The question is which share of Cu replaced by Ag brings the mean nearest-neighbour distance of CdCu2SnSe4 (I-42m) to 2.504 Å, within 0.003 Å. It is answered with PET-OMat-S in UPET 0.3.1. Values are available at 0, 25, 50, 75 and 100 %. Other settings have no entries.

Run 1 is at 0 %. The result is 2.495 Å. The first result, from an end setting, was too low. Settings on one side are all that is left. We try 25 % next. The result is 2.503 Å. That is within the tolerance. In total the search took two runs.